The mean nearest-neighbour distance of W3MoS8 (R3m) as a function of biaxial strain in the (0001) plane: locating a target value

The aim here is to find the biaxial strain in the (0001) plane at which the mean nearest-neighbour distance of W3MoS8 (R3m) comes to 2.387 Å, within 0.001 Å. Each step is an LDA calculation run in SIESTA 5.4.2. Calculations are available only at -2.25, -1.5, -0.75 and 0 %, so the answer has to be one of these settings.

The search opens with a run at −1.5 %, which gives 2.383 Å. With the value too low, the relevant fact is that stretching a crystal usually moves its atoms apart. Accordingly the next run uses 0 %, giving 2.391 Å. Drawing a straight line through the last two results, we expect the target near −0.75 %. We therefore run at −0.75 %, the closest available setting, and obtain 2.387 Å. This meets the target: at −0.75 % the result is 2.387 Å, after three runs in all.